Calculations at the PBE level with VASP were used to find the biaxial strain in the (001) plane for which the maximum zone-centre phonon frequency without LO shift of ZnTe (zinc blende) equals 161.76 cm⁻¹ to within 0.50 cm⁻¹. The available settings are restricted to 0, +1.2, +2.4 and +3.6 %.

The first calculation, performed at +1.2 %, yielded 164.68 cm⁻¹. As the result exceeded the target and one run does not indicate the direction, a second calculation was performed at +3.6 %, yielding 158.52 cm⁻¹.

A linear estimate based on the last two results places the target near +2.3 %. The closest available setting is +2.4 %, at which 161.85 cm⁻¹ was obtained. This is within the tolerance, and the search was therefore ended.

The following table collects every run described in this section, in the sequence in which it was carried out.

```
strain (%)  max. phonon at Γ, no LO shift (cm⁻¹)
1.2                                       164.68
3.6                                       158.52
2.4                                       161.85
```